This section seeks, among 14 crystals of three elements, a crystal whose mean nearest-neighbour distance equals 1.53 Å to within 0.05 Å, with each candidate calculated in turn using rVV10 as implemented in the unnamed code. Each candidate's mean atomic mass is available beforehand and is given in the following table.

```
candidate	mean atomic mass (u)
NbSnS4 (P-6m2)	56.6
CdSb4Te7 (P-3m1)	124.4
AgNO2 (Imm2)	38.5
AgSbCl4 (C2/m)	61.9
W2Te3Se (P-6m2)	138.2
ZnWO4 (C2/c)	52.2
ZrTiSe6 (Pm)	76.6
Cd2TeSe (P4mm)	107.8
CdSnS2 (P-6m2)	73.8
MnPSe3 (C2/m)	64.6
MnPbCl6 (Pmma)	59.4
B4PN3 (C2/m)	14.5
NiPS3 (C2/m)	37.2
Ti2CO2 (I4/mmm)	27.9
```

For crystals of three elements, earlier results indicate that a higher mean atomic mass mostly comes with a larger mean nearest-neighbour distance. This relation is used to direct the search.

For the first candidate, MnPbCl6, the result is 2.60 Å.

The result lies above the target, so the next candidate should have a lower mean atomic mass. This is B4PN3, whose mean atomic mass is 14.5 u, and it yields 1.51 Å.

This is accordingly the crystal that the search set out to find.